At what biaxial strain in the (001) plane does Y3ZnTlP4 (P-43m) reach a volume per atom of 29.441 Å³, within 0.050 Å³? To find out, I run calculations with PET-OMAD-S in UPET. The calculations can be set up at -1.6, -0.8, 0, +0.8 and +1.6 %, and at no other settings.

At −1.6 % the result is 28.517 Å³.

So far the result is too low. It is known that stretching a crystal usually gives it more volume. That points to 0 % as the next setting, and it gives 28.993 Å³.

The straight line through the two latest points crosses the target at roughly +1.51 %. At +1.6 %, the nearest setting, the value is 29.449 Å³.

With this result inside the tolerance, the search is complete after three runs.